# The effective electron mass of crystals that contain antimony and the search for a set value

The search covers 9 crystals that contain antimony. Target: an effective electron mass of 1.3 mₑ, within 0.1 mₑ. Each run is one r2SCAN calculation in the unnamed plane-wave code for one candidate. Earlier calculations give the minimum direct gap of each candidate:

```json
[
  {"candidate": "Cs2BiSbTe4", "structure": "C2/m", "minimum direct gap (eV)": 1.5},
  {"candidate": "AlIn2SbAs2", "structure": "Cm", "minimum direct gap (eV)": 0.5},
  {"candidate": "Rb2LiSbI6", "structure": "Fm-3m", "minimum direct gap (eV)": 2.4},
  {"candidate": "Mg2TaSb3O12", "structure": "Cmm2", "minimum direct gap (eV)": 2.7},
  {"candidate": "K4TaSbO6", "structure": "P3", "minimum direct gap (eV)": 3.6},
  {"candidate": "LiSbS3", "structure": "R3c", "minimum direct gap (eV)": 0.8},
  {"candidate": "GaB2SbP2", "structure": "P3m1", "minimum direct gap (eV)": 0.6},
  {"candidate": "ZnCdSb2O7", "structure": "Imma", "minimum direct gap (eV)": 1.6},
  {"candidate": "Al6BiSb5", "structure": "P-4m2", "minimum direct gap (eV)": 1.4}
]
```

For crystals that contain antimony, a larger minimum direct gap mostly means a larger effective electron mass. We use this to choose the next candidate.

For Rb2LiSbI6, the first candidate, the effective electron mass is 0.4 mₑ. Since the result is too low, we choose a crystal with a larger minimum direct gap. This is K4TaSbO6, at 3.6 eV. Its result is 1.3 mₑ. The result is within the tolerance of the target. We have found the crystal.